The question is which of 8 crystals that contain oxygen has an effective hole mass within 0.080 mₑ of 2.763 mₑ. r2SCAN+D3(BJ)-ATM calculations in the unnamed code are done for one candidate at a time. From earlier calculations, the band gap of each candidate is known. The values are given in the following table.

```
candidate      structure  band gap (eV)
Zn4SiSnO8          F-43m          2.081
CaAlNO            Pmc2_1          2.326
ZnSiO3               R3c          4.638
ZrHf2Si4SnO16       Immm          2.784
AlInO3               R3c          3.166
MgZn4S3O2           Imm2          1.357
MgZn3Cd2O6            Cm          0.993
HfSnO4              Pmma          3.571
```

The choice was guided by earlier results for crystals that contain oxygen, in which a larger band gap mostly comes with a larger effective hole mass.

The first candidate is MgZn4S3O2, with an effective hole mass of 0.547 mₑ.

The value is below the target, and HfSnO4, with a larger band gap of 3.571 eV, is tried next. It gives 4.014 mₑ.

A straight line through the last two results puts the target at a band gap of about 2.772 eV. Of the crystals left, ZrHf2Si4SnO16 comes nearest, at 2.784 eV, and gives 1.628 mₑ.

From the last two results, a linear estimate gives roughly 3.158 eV for the band gap. The candidate left that comes nearest is AlInO3 (3.166 eV). It gives 2.770 mₑ.

Since the result agrees with 2.763 mₑ, this crystal is the one that was looked for.